## Finding the thickness of a film with (110) faces that gives MgNi2Sn (Heusler) the density of states near the Fermi level we want

So, for MgNi2Sn (Heusler): which thickness of a film with (110) faces brings its density of states near the Fermi level to 0.515 states/eV per atom, to within 0.004 states/eV per atom? We'll work it out with PBE, using CP2K 2026.2. Before any of this, the crystal structures were relaxed using PBEsol. The runs are limited to 6.5, 8.6, 10.8 and 12.9 Å, with nothing in between.

We start at 6.5 Å and get 0.603 states/eV per atom. Here the first run already used the outermost setting and landed too high. With only one side left to try, we take 8.6 Å, and the result is 0.566 states/eV per atom. Good direction, so we keep going to 10.8 Å, which gives 0.561 states/eV per atom. We're getting closer, but we need to go further. At 12.9 Å we get 0.514 states/eV per atom. This is close enough to 0.515 states/eV per atom, within the tolerance, so the search is done after four runs.